Which of the crystals of three elements has the wanted minimum direct gap

The task was to find a crystal with a minimum direct gap of 0.6 eV, within 0.1 eV, among 8 crystals of three elements. Calculations used r2SCAN+D3(BJ)-ATM in the unnamed plane-wave code, one crystal after another. A prior relaxation with PBE supplied the crystal structures.

Each candidate came with a known mean atomic mass, shown below.

| candidate | structure | mean atomic mass (u) |
|---|---|---|
| Rb2BrF | P4/mbm | 67.5 |
| HfSeS | R3m | 96.5 |
| HfTiO4 | C2/m | 48.4 |
| Mg6ZnO7 | R-3m | 23.1 |
| HfTiO4 | P2/c | 48.4 |
| Ga3As2P | Imm2 | 65.0 |
| TaVO5 | Pm | 44.6 |
| Ga5As4P | R3m | 67.9 |

The choice followed earlier results for crystals of three elements. In these, the minimum direct gap was mostly smaller where the mean atomic mass was higher. The search began with HfTiO4 (P2/c), which gave 3.6 eV. That was too high. So a crystal with a higher mean atomic mass came next: HfSeS, with 96.5 u. It gave 0.6 eV. The crystal matched the target. We stopped here.